## Crystals that contain aluminium screened for a target formation energy

Target: formation energy of -0.896 eV/atom, within 0.060 eV/atom, among 13 crystals that contain aluminium. Method PBEsol, program VASP, one candidate per run. The volume per atom of each candidate, taken from earlier calculations, is listed below.

```
candidate,structure,volume per atom (Å³)
Al5Cu4Rh3,Cmm2,13.5
Sc3Al3B2N8,Pm,10.6
YSc2AlN4,Cccm,11.4
AlGa7Sb8,P3m1,28.6
Al2Ga2SbAsP2,Cm,22.9
MgAlPt2,P2_1,15.1
Al5SbAsP3,Pm,22.5
AlInSb2N4,P-4m2,15.4
SrAl2Ga2,P-3m1,23.5
AlGa7Sb2N6,Pm,15.2
Sc2AlN3,I4/mmm,10.4
AlSbN2,Cm,15.0
Al3P2N,I-4m2,16.4
```

The selection was guided by earlier results for crystals that contain aluminium, according to which those with a larger volume per atom mostly have a higher formation energy.

Starting with Sc2AlN3, a formation energy of -1.744 eV/atom is obtained. To raise the value, Al3P2N is calculated (volume per atom 16.4 Å³, larger): -0.662 eV/atom. Linear estimate: volume per atom about 15.1 Å³. The closest remaining candidate is MgAlPt2, at 15.1 Å³. Result: -0.865 eV/atom. With this result the search ends, since this crystal is the one being looked for.